Finding the biaxial strain in the (001) plane that gives Rb2Se (antifluorite) a chosen mean nearest-neighbour distance

The aim is to find the biaxial strain in the (001) plane at which Rb2Se (antifluorite) has a mean nearest-neighbour distance of 3.503 Å, within 0.003 Å. The runs were made with r2SCAN in VASP. The choice is limited to -1.2, 0, +1.2 and +2.4 %, since these are the only settings at which runs can be made.

The first run, at 0 %, gives 3.487 Å. It is known that stretching a crystal usually moves its atoms apart. As the value obtained so far is too low, the search moves to +2.4 %, and the result there is 3.522 Å.

Following a straight line through the last two runs, the target lies near +1.1 %. The next run uses +1.2 %, the nearest setting, and gives 3.504 Å. The target, 3.503 Å, is reached within the tolerance, so the search ends.

The runs described so far are gathered below, listed in the order in which they were performed.

| strain (%) | mean nearest-neighbour distance (Å) |
|---|---|
| 0 | 3.487 |
| 2.4 | 3.522 |
| 1.2 | 3.504 |